**Screening of crystals of space group I2_12_12_1 for effective electron mass**

The aim is to find, among 10 crystals of space group I2_12_12_1, one with an effective electron mass of 0.16 mₑ to within 0.02 mₑ. Candidates are calculated one after another using PBE in GPAW. Values of the band gap, taken from earlier calculations, are shown for every candidate in the table.

| candidate | band gap (eV) |
|---|---|
| AlGaSbAs | 0.57 |
| LiGaSeS | 2.41 |
| LiGaAsCl | 1.21 |
| SiTeS | 1.16 |
| GaCuAsF | 0.38 |
| AlAgSeS | 1.44 |
| MgGeAsP | 1.06 |
| LiInTeSe | 1.44 |
| GaAgAsCl | 0.40 |
| GeSeS | 1.84 |

Guided by earlier results for crystals of space group I2_12_12_1, in which a larger band gap mostly came with a larger effective electron mass, the search picks its candidates accordingly.

As a starting point, LiGaSeS is calculated, giving an effective electron mass of 0.29 mₑ.

Because the last result is too high, GeSeS is chosen next for its smaller band gap, 1.84 eV. It yields 0.80 mₑ.

Against expectation from the band gap, the value for GeSeS lies further from the target. Other factors evidently play a part, and the search continues. Since the result exceeds the target, the next candidate is GaCuAsF, with a smaller band gap of 0.38 eV. Its result is 0.15 mₑ.

This crystal is therefore the one sought, and the search ends.